At which biaxial strain in the (001) plane does the volume per atom of SrS (rock salt) reach 27.6 Å³, within 0.1 Å³? We answer this with SevenNet-0 calculations in SevenNet. We can only run the calculations at -1.5, -0.75, 0, +0.75 and +1.5 %.

We start at 0 % and get 27.9 Å³. The value so far is too high. Since stretching a crystal usually gives it more volume, we move to −0.75 %, which gives 27.6 Å³. This is within the tolerance, so the search ends here.